Finding the biaxial strain in the (001) plane that gives PHF2 (P2_12_12_1) the wanted band gap

Problem: at which biaxial strain in the (001) plane does the band gap of PHF2 (P2_12_12_1) reach 4.937 eV, to within 0.020 eV? We answer this with PBE0@PBE calculations in GPAW. We did not relax the structures again, since they had already been relaxed with r2SCAN+D3(BJ). Keep in mind that calculations are available only at -2, -1, 0, +1 and +2 %, so the answer has to be one of these settings.

A first run at -1 % gives 4.844 eV. This is too low, and one run does not tell us which way to go. A second run at -2 % gives 4.748 eV. A straight line through the last two runs reaches the target at about 0.0 %. The nearest available setting is 0 %, which gives 4.931 eV. The target is met within the tolerance, and the search is complete.